Finding the biaxial strain in the (100) plane at which AlCu (C2/m) reaches the wanted strain normal to the plane

At which biaxial strain in the (100) plane does the strain normal to the plane of AlCu (C2/m) come to -0.60 %, within 0.10 %? We answer this with PET-MAD-S 1.6 calculations in UPET. At present, runs can be done only at -2.4, -1.2, +1.2 and +2.4 %.

We start at -1.2 % and obtain 0.79 %. It is known that a crystal that is stretched in a plane usually gets thinner across it. With the value too high, the next setting is +1.2 %, and it gives -0.63 %. This is close enough to the target, and the search ends after two runs.